The aim here is to find, among 12 crystals of three elements, one with a volume per atom of 31.5 Å³ to within 0.8 Å³. Each candidate is calculated in turn using PBEsol in VASP.

The candidates and their known mean atomic mass are as follows.

| candidate | mean atomic mass (u) |
|---|---|
| MgZnS2 (R3m) | 38.45 |
| LiHgN (half-Heusler) | 73.85 |
| CuSbTe2 (P-4m2) | 110.13 |
| Co2Cu3Ag (Pm) | 69.40 |
| Na6Se5O (P3) | 45.73 |
| TiVC (P3m1) | 36.94 |
| Si2Ge3Sn3 (P3m1) | 78.77 |
| Ga3As2P (P3m1) | 65.00 |
| MnSiO3 (R-3) | 26.20 |
| LaYO3 (R-3c) | 55.16 |
| TlAgI2 (I4/mcm) | 141.51 |
| In3SbAs2 (Cm) | 102.68 |

Among crystals of three elements, earlier results indicate that the mean atomic mass and the volume per atom tend to rise together. This is used to guide the choice.

1. The search opens with In3SbAs2, and its volume per atom is 30.3 Å³.
2. Since the result is below the target, the next candidate should have a higher mean atomic mass. We pick CuSbTe2 (110.13 u), which gives 32.0 Å³.

This crystal fits the target of 31.5 Å³, which ends the search.